Finding the share of S replaced by Se that gives S (Pm-3m) a chosen mean nearest-neighbour distance

Our target is a mean nearest-neighbour distance of 2.6434 Å for S (Pm-3m), with a tolerance of 0.0100 Å. The setting we vary is the share of S replaced by Se, and each run uses LDA in CP2K. The workflow can run calculations only at 0, 25, 50, 75 and 100 %.

We start at 0 % and obtain 2.5266 Å. With the first result too low and the first setting already at the edge of the range, there is only one direction left to search. Running 25 % next gives 2.5970 Å. Drawing a straight line through the last two results, we expect the target near 41 %. We run the closest available setting, 50 %, and get 2.6500 Å. The value of 2.6500 Å at 50 % lies within the tolerance, so we stop here. It took three runs to reach 2.6434 Å.

The runs from this workflow are gathered in the table below, in the order of execution.

```
share replaced (%)  mean nearest-neighbour distance (Å)
0                                                2.5266
25                                               2.5970
50                                               2.6500
```